### Which of the crystals that contain calcium comes closest to the wanted volume per atom

The goal is a volume per atom of 17.52 Å³, within 0.80 Å³, among 15 crystals that contain calcium. The candidates are calculated one by one with PBE in VASP 6.6.1.

Each candidate's mean atomic mass is known in advance, as shown in the following table.

| candidate | mean atomic mass (u) |
|---|---|
| Ca2TaBiO6 (Pmm2) | 56.6 |
| KCaNbWO6 (F-43m) | 45.2 |
| CaAl2GaAs (P3m1) | 47.7 |
| Ca3Mn2Zn2As4 (C2/m) | 60.1 |
| CaCuO2 (Cmcm) | 33.9 |
| Cs2Ca2Br5Cl (I4/mmm) | 78.1 |
| SrCaCu2Sb2 (P-3m1) | 83.1 |
| BaCaSb4 (Pm) | 110.7 |
| CaRu2PbO6 (Imm2) | 54.5 |
| CaOsS3 (I4/mcm) | 65.3 |
| Ca2MgMoO6 (I4/m) | 29.6 |
| Ca2ZnFe2Sn6 (Cmcm) | 88.1 |
| CaCd2P2 (P-3m1) | 65.4 |
| BaCaSn2O6 (P4/mmm) | 51.1 |
| CaCoGe2 (Immm) | 61.1 |

The choice is guided by a pattern seen in earlier results for crystals that contain calcium: a higher mean atomic mass mostly comes with a larger volume per atom.

A first calculation for Cs2Ca2Br5Cl gives a volume per atom of 37.44 Å³. That is too high, so a crystal with a lower mean atomic mass is next: Ca2MgMoO6, whose mean atomic mass is 29.6 u. It gives 11.84 Å³. From a straight line through the previous two points, the target should correspond to a mean atomic mass near 40.4 u. KCaNbWO6, with 45.2 u, is the closest candidate left and comes out at 12.75 Å³. Below target. A candidate with a higher mean atomic mass is taken: Ca3Mn2Zn2As4, mean atomic mass = 60.1 u, giving 21.82 Å³. A straight line through the last two results puts the target at a mean atomic mass of about 53.0 u. Of the remaining candidates, CaRu2PbO6 comes nearest with 54.5 u, and it gives 12.18 Å³. Drawing a straight line through the two latest results suggests a mean atomic mass of roughly 57.6 u. The closest remaining crystal is Ca2TaBiO6, at 56.6 u, which yields 17.12 Å³. That matches the target of 17.52 Å³ closely enough, and this crystal is the one the search was after.